Solution: choosing the share of In replaced by Al that gives In2O3 (C2/m) its wanted volume per atom

Question: which share of In replaced by Al gives In2O3 (C2/m) a volume per atom of 12.20 Å³, within 0.10 Å³? It is answered by runs with PBEsol in VASP. At settings other than 0, 25, 50, 75 and 100 %, no runs are possible.

Run one is made at 100 % and gives 9.43 Å³. Result of the first run: too low, at an extreme setting. That leaves the settings on one side only. Next: 50 %, which gives 11.84 Å³.

Right direction, too short a step: 25 % is tried next and gives 12.16 Å³. That result is close enough to the target of 12.20 Å³, and the search stops after three runs.